Screening crystals of space group Pm-3m that contain nitrogen for a given density

My goal was to find, among 8 crystals of space group Pm-3m that contain nitrogen, one whose density comes to 4.231 g/cm³ within 0.200 g/cm³. I ran PBEsol calculations in VASP 6.6.1 for one candidate at a time. For guidance I used the known mean atomic mass of each candidate, given in this table.

\begin{tabular}{lr}
\hline
candidate & mean atomic mass (u) \\
\hline
Mn3InN & 59 \\
Nb3MoN4 & 54 \\
Ca3AsN & 42 \\
Ti4BN3 & 31 \\
Zr4PN3 & 55 \\
Al4PN3 & 23 \\
Mn3AlN & 41 \\
Mn3GaN & 50 \\
\hline
\end{tabular}

From what we already know about crystals of space group Pm-3m that contain nitrogen, a higher density usually comes with a higher mean atomic mass. That guided the next pick.

1. The first candidate was Nb3MoN4. Its density is 8.642 g/cm³.
2. The result exceeded the target, and a candidate with a lower mean atomic mass was chosen, Al4PN3 at 23 u. This gave 3.610 g/cm³.
3. Following a straight line through the last two results, the target lies at a mean atomic mass of about 27 u. The nearest crystal left is Ti4BN3 (31 u), and its result was 5.245 g/cm³.

After three runs, I have to stop the search without a match. Going by the results so far and the rule I used to pick candidates, the crystal we want should have a mean atomic mass between 23 u and 31 u, but none of the candidates I haven't tried yet falls in that range. The closest I got was Al4PN3's, at 3.610 g/cm³.